The question is this. At what strain along [010] under uniaxial stress does the volume per atom of KZr2BiO6 (Pmm2) reach 14.97 Å³, within 0.01 Å³? We answer it with PBE calculations in CP2K. Only a fixed set of settings is allowed: 0, +1.2, +2.4 and +3.6 %.

To begin, we take +3.6 %. This yields 15.05 Å³. The result so far is too high. Physics gives a guide here: stretching a crystal usually gives it more volume. Following it, we choose +2.4 % and obtain 14.97 Å³. That lies within the tolerance. The search is complete after two runs.